Target: a lattice parameter c of 11.31 Å for Au3PtSn2Bi2 (P3m1), within 0.01 Å. The setting varied is pressure, and each run is carried out with PBE in VASP. Runs are possible at 0, 0.5, 1 and 2 GPa and at no other setting.

At 0 GPa, the initial run yields 11.39 Å. Because pressure usually shortens the lattice parameters and the current value is too high, the workflow selects 1 GPa as the next setting. It returns 11.35 Å.

A straight line through the last two runs reaches the target at about 2.00 GPa. The nearest available setting is 2 GPa, which gives 11.31 Å. That is within the tolerance of the target value, and no further runs are needed.